### Using strain along [11-20] under uniaxial stress to adjust the volume per atom of Ge2SnTe3 (P-3m1)

Our task is to find the strain along [11-20] under uniaxial stress that brings the volume per atom of Ge2SnTe3 (P-3m1) to 29.221 Å³, within 0.020 Å³. Each trial is a calculation with PET-OMat-S, run in UPET. The choice is restricted. Runs are possible at 0, +1.5, +3 and +4.5 %, and not at values in between.

Our first run is at +1.5 %. It yields 29.049 Å³. Here the result is too low. Since stretching a crystal usually gives it more volume, we can tell where to look rather than guess. The next run uses +4.5 %, and it yields 29.362 Å³. The last two runs define a straight line. It meets the target at about +3.1 %, so we take the nearest setting, +3 %. The result is 29.213 Å³. We are now within the tolerance, and the search is complete.